Using VASP at the PBEsol level, we search for the pressure that brings the mean nearest-neighbour distance of AlPt (P2_13) to 2.5745 Å within 0.0010 Å. The accessible settings are limited to 0, 1.5, 3 and 6 GPa.

We start at 0 GPa and obtain 2.5959 Å. At this stage the result is too high. It is known that pressure usually brings the atoms closer together. The search therefore moves to 1.5 GPa, which yields 2.5902 Å. A straight line through the last two runs reaches the target near 5.6 GPa. The nearest available setting, 6 GPa, gives 2.5742 Å. This lies within the tolerance of the target, so the search ends after three runs.

For reference, each run is given below in chronological order.

| pressure (GPa) | mean nearest-neighbour distance (Å) |
|---|---|
| 0 | 2.5959 |
| 1.5 | 2.5902 |
| 6 | 2.5742 |